# Selecting among crystals of space group Pmm2 by effective hole mass

Which of 15 crystals of space group Pmm2 has an effective hole mass of 0.20 mₑ, within 0.02 mₑ? To answer this, the candidates are calculated one at a time with GLLB-SC in GPAW 26.7.0. The crystal structures had been relaxed with PBEsol before these calculations.

Below, the band gap of each candidate is given. All values stem from earlier calculations.

```
candidate     band gap (eV)
BeCd2PbSe4            1.583
Cd3TeSeS              1.215
AlInAsP               2.078
B3AsP2                1.635
Ga2In2AsP3            1.290
MgZnSeS               3.752
Zn2Cd4Te5Se           1.407
ZnCdSeS               2.046
Ca2Mg2As2IBr          2.824
Ga3As2P               1.579
Mg2Cd4Te5Se           2.139
Ga3InAs2P2            1.298
Ga8SbAs6P             0.850
BaTi2PbO6             3.305
ZnCdTeSe              1.370
```

The choice is guided by earlier results. For crystals of space group Pmm2, those with a larger band gap mostly show a larger effective hole mass.

BaTi2PbO6 is the first candidate. Its effective hole mass is 0.74 mₑ. Since this is too high, Mg2Cd4Te5Se is chosen next. Its band gap, 2.139 eV, is smaller. It gives 0.32 mₑ. A linear estimate from the last two results places the target near a band gap of 1.806 eV. The closest remaining candidate is B3AsP2 (1.635 eV). It gives 0.27 mₑ. On a straight line through the last two points, the target lies at a band gap of about 0.929 eV. Ga8SbAs6P, with 0.850 eV, is nearest among those left. Its result is 0.11 mₑ. By a linear estimate, the target needs a band gap of about 1.292 eV. Among the remaining crystals, Ga2In2AsP3 is closest (1.290 eV). It gives 0.18 mₑ. This crystal is the one sought. The search took five runs.